## Searching crystals that contain lutetium for a given elastic constant C11

I searched 12 crystals that contain lutetium for an elastic constant C11 of 159 GPa, with a tolerance of 9 GPa, calculating one candidate at a time with r2SCAN in the unnamed plane-wave code. I collected the mean nearest-neighbour distance of the candidates from earlier calculations in this table:

<table>
<tr><th>candidate</th><th>structure</th><th>mean nearest-neighbour distance (Å)</th></tr>
<tr><td>Lu3InN4</td><td>I4/mmm</td><td>2.3463</td></tr>
<tr><td>LuB2C2</td><td>P4/mbm</td><td>1.7338</td></tr>
<tr><td>LuS</td><td>rock salt</td><td>2.6803</td></tr>
<tr><td>LuAu</td><td>CsCl type</td><td>3.0347</td></tr>
<tr><td>LuGa3</td><td>Cu3Au type</td><td>2.9452</td></tr>
<tr><td>LuYCu2</td><td>Heusler</td><td>2.9571</td></tr>
<tr><td>Lu5Y2GaN8</td><td>P4/mmm</td><td>2.3078</td></tr>
<tr><td>LuAl2</td><td>cubic Laves</td><td>2.8803</td></tr>
<tr><td>LuGaO3</td><td>R3c</td><td>1.9875</td></tr>
<tr><td>Lu2Ga8Cu</td><td>P4/mmm</td><td>2.7203</td></tr>
<tr><td>LuH2</td><td>fluorite</td><td>2.1620</td></tr>
<tr><td>LuAl3</td><td>Cu3Au type</td><td>2.9404</td></tr>
</table>

Earlier results for crystals that contain lutetium suggest that the elastic constant C11 is mostly lower when the mean nearest-neighbour distance is larger. That guided my choice. First I calculated LuGaO3 and got 330 GPa. This is too high, so a crystal with a larger mean nearest-neighbour distance is next: LuS, with 2.6803 Å. It gives 281 GPa. With the value too high, the next candidate is LuAu, with a larger mean nearest-neighbour distance (3.0347 Å). It yields 157 GPa. So this is the crystal I was looking for.